The aim is to find which of 10 crystals that contain calcium has a reflectance at 589 nm of 12.43 %, within 0.90 %. The reflectance at 589 nm is calculated for one candidate at a time, with r2SCAN in VASP 6.6.1.

The band gap of each candidate is known from earlier calculations. The following table lists these values.

| candidate | structure | band gap (eV) |
|---|---|---|
| Ca2AgAu3Si2S8 | P2 | 1.34 |
| CaWS4 | I4_1/a | 1.16 |
| Ca6SiSnO2 | P4/mmm | 0.15 |
| CaHF | P4/nmm | 3.10 |
| CaAg2S2 | P-3m1 | 1.26 |
| CaH2 | fluorite | 0.57 |
| CaMoO3 | I4/mcm | 0.00 |
| CaTa2Bi2O9 | I4/mmm | 2.62 |
| Ca4H7F | P-43m | 1.55 |
| CaTiO3 | cubic perovskite | 2.33 |

Among crystals that contain calcium, a larger band gap mostly goes with a lower reflectance at 589 nm, as earlier results show. The search uses this to choose the next candidate.

The first candidate is Ca2AgAu3Si2S8. Its reflectance at 589 nm comes out as 21.24 %. The result is above the target. The next candidate, CaTiO3, has a larger band gap of 2.33 eV and gives 18.47 %. Since the result lies above the target, a crystal with a larger band gap is taken next: CaTa2Bi2O9, at 2.62 eV, which gives 17.55 %. Since the result is too high, CaHF is chosen next for its larger band gap of 3.10 eV. It yields 6.95 %. The four runs did not yield a crystal that meets the target of 12.43 %. On the basis of the results and the search rule, such a crystal would have a band gap between 2.62 eV and 3.10 eV. There is no remaining candidate in that range. The closest value obtained was 17.55 %, for CaTa2Bi2O9.